I searched for the share of As replaced by Sb that gave GaIn3As3P (Pmm2) a maximum zone-centre vibration frequency of 308.50 cm⁻¹ within 0.90 cm⁻¹, calculating each setting with PET-OMAD-S in UPET. The set of settings open to calculation was 0, 33.3, 66.7 and 100 %, and nothing else.

Starting at 0 %, I got 318.88 cm⁻¹.

The result from the first run, made at an end setting, was too high. Because no setting existed past that end, the search could only continue in one direction, and 33.3 % gave 308.97 cm⁻¹.

The result was within the tolerance, which ended the search after two runs.